At which biaxial strain in the (0001) plane does the volume per atom of Rb3As (P6_3/mmc) attain 43.81 Å³, within a tolerance of 0.10 Å³? This question is addressed by PBE calculations in the unnamed plane-wave code. Runs could be performed exclusively at -2, -1, 0, +1 and +2 %, and no intermediate settings were considered.

An initial calculation at -1 % yields 44.19 Å³.

The current value is too high. As stretching a crystal usually gives it more volume, the appropriate next setting is -2 %, for which the calculation returned 43.47 Å³. Although -2 % and -1 % are neighbouring settings whose results enclose the target of 43.81 Å³, both remain outside the tolerance. The search therefore ends without a match. The closest result, 43.47 Å³, belongs to -2 %, and interpolation suggests that the target would be reached at about -1.5 %.